To find which of 14 crystals that contain lanthanum came to a band gap of 7.366 eV, within 0.200 eV, candidates were calculated singly in VASP 6.6.1 with r2SCAN0. The calculations used structures previously relaxed with PBEsol.

The mean atomic mass was already known for each candidate and is listed below.

```
candidate           mean atomic mass (u)
RbLaMg4As4 (P2/m)                   62.1
LaSc2AlO6 (R3)                      35.2
NaLaSn2O6 (P4/mmm)                  49.5
LaScSi2O7 (C2)                      32.0
La2TiZnO6 (R-3)                     48.7
LaAlO3 (R-3c)                       42.8
NaLaZr2O6 (P4/mmm)                  44.0
LaYScAlO6 (R3)                      39.6
LaY3N4 (Cmmm)                       57.7
NaLaTi2O6 (P4/mmm)                  35.4
LaAlFe2O6 (R3)                      37.4
La2ZrZnO6 (R-3)                     53.0
SrLa2TiO6 (R32)                     50.9
NaLaHf2O6 (P4/mmm)                  61.5
```

The search was guided by a trend seen earlier for crystals that contain lanthanum: where the mean atomic mass was higher, the band gap was mostly smaller. First, NaLaTi2O6 was taken, giving a band gap of 4.523 eV. Too low. The search moved to a lower mean atomic mass and chose LaScSi2O7, at 32.0 u, which gave 7.796 eV. A linear estimate from the last two results placed the target near a mean atomic mass of 32.4 u. The closest candidate left was LaSc2AlO6, with 35.2 u, which gave 7.427 eV. This was the crystal sought, and the search ended after three runs.